### Finding the biaxial strain in the (001) plane that gives LaS (rock salt) a chosen density

At which biaxial strain in the (001) plane does the density of LaS (rock salt) reach 5.70 g/cm³, within 0.01 g/cm³? Calculations with PBEsol in GPAW 26.7.0 answer this. A run can be set up at 0, +1, +2 and +3 %, but not at any other setting.

A first run at 0 % gives 5.80 g/cm³.
The current result is too high, and stretching a crystal usually lowers its density. The search therefore continues with +2 %, which gives 5.60 g/cm³.
A straight line through the last two points crosses the target at about +1.0 %. Of the available settings, +1 % is nearest. It gives 5.70 g/cm³.
That meets the target within the tolerance, so the search finishes with three runs.